Our goal: tune the pressure until the isotopically pure lattice thermal conductivity at 300 K of Be2C (antifluorite) comes to 132 W/(m K), to within 3 W/(m K). Each run is a PBEsol calculation done in VASP 6.6.1. The settings we can run are 0, 5, 10, 15 and 20 GPa, and those are the only ones available to us.

Starting at 0 GPa, we get 114 W/(m K). Since the first run sat at one end of the range and its value was already too low, there is only one direction left to go. So we move to 10 GPa, which gives 146 W/(m K).

Putting a straight line through the last two results puts the target at roughly 5.6 GPa. The closest setting is 5 GPa, and there we get 130 W/(m K). That falls within the tolerance, so we are done.

Laid out in order, the runs look like this.

```
pressure (GPa),"lattice thermal conductivity at 300 K, single isotopes (W/(m K))"
0,114
10,146
5,130
```